Finding a crystal with a chosen volume per atom among crystals that contain gallium

Among 13 crystals that contain gallium, we want one whose volume per atom comes to 13.1 Å³, within 0.6 Å³. The calculations use PBEsol in VASP 6.6.1, one candidate at a time.

We already have the mean atomic mass for all candidates, as listed here:

| candidate | structure | mean atomic mass (u) |
|---|---|---|
| Sr2NbGaN4 | P4mm | 49.24 |
| Ga7Mo | Fm-3m | 73.00 |
| LuGaO3 | Pnma | 58.54 |
| AlGa3Bi2SbP | Cm | 100.86 |
| CrGaCo2 | Heusler | 59.90 |
| Ga4Sb2AsP | P3m1 | 78.54 |
| ZnGa6SiN8 | Pm | 38.99 |
| GaCuF4 | R-3m | 34.88 |
| Ga2RhRu | P4/mmm | 85.86 |
| Y6ScGaN8 | C2/m | 47.51 |
| GaB2SbN4 | Amm2 | 33.64 |
| GaIn2AsP2 | P3m1 | 72.71 |
| AlGa5As2P4 | Cm | 54.11 |

Earlier results for crystals that contain gallium show that those with a higher mean atomic mass mostly have a larger volume per atom. We use this to guide our choice.

We start with AlGa3Bi2SbP. Its volume per atom comes out as 27.7 Å³.

To bring the value down, we go to a crystal with a lower mean atomic mass: AlGa5As2P4, at 54.11 u. This gives 21.0 Å³.

Since the result is too high, the next candidate should have a lower mean atomic mass. We take GaB2SbN4 (33.64 u) and get 9.8 Å³.

Following a straight line through the two latest results, we want a mean atomic mass near 39.67 u. ZnGa6SiN8, with 38.99 u, is the closest one left. It gives 11.1 Å³.

With a straight line through the last two results, the target should be at a mean atomic mass of about 47.22 u. Nearest to that among the rest is Y6ScGaN8, at 47.51 u, which gives 13.3 Å³.

This crystal matches the target of 13.1 Å³, so we are done after five runs.